Adjustment of biaxial strain in the plane normal to [111] to reach a set volume per atom for BeSe (zinc blende)

The aim was to find the biaxial strain in the plane normal to [111] at which the volume per atom of BeSe (zinc blende) reached 16.31 Å³, within 0.04 Å³. This was determined by calculations with PBEsol in the unnamed code. The runs were restricted to the following settings: -2.5, -2.08, -0.42, 0, +0.42, +0.83, +1.67, +2.08 and +2.5 %.

Starting at 0 %, the calculation returned 16.86 Å³.
The result up to this point was too high. Because stretching a crystal usually gives it more volume, the setting was changed to -0.42 %. This gave 16.75 Å³.
The straight line through the two most recent results crossed the target near -2.10 %. At -2.08 %, the nearest available setting, the result was 16.31 Å³.
The result lay within the tolerance around the target of 16.31 Å³, so no further run was made.